## Finding the right pressure for a chosen density in Ta (bcc)

For Ta (bcc), the aim is a density of 16.85 g/cm³, within 0.04 g/cm³. The question is what pressure gets there, and PBEsol calculations in the unnamed plane-wave code answer it. The calculations can only be run at a fixed set of settings: -2, -1, 0, 0.9, 2.1, 4.5, 9, 15, 22.5 and 30 GPa.

Starting at 4.5 GPa, the calculation gives 17.36 g/cm³. It is well established that pressure raises the density. Given that the current value is too high, 0.9 GPa is the natural next choice, and it yields 17.07 g/cm³. A linear estimate puts the target at about -1.83 GPa. With -2 GPa as the closest available setting, the calculation returns 16.83 g/cm³. This lands close enough to the target of 16.85 g/cm³, and the search stops there.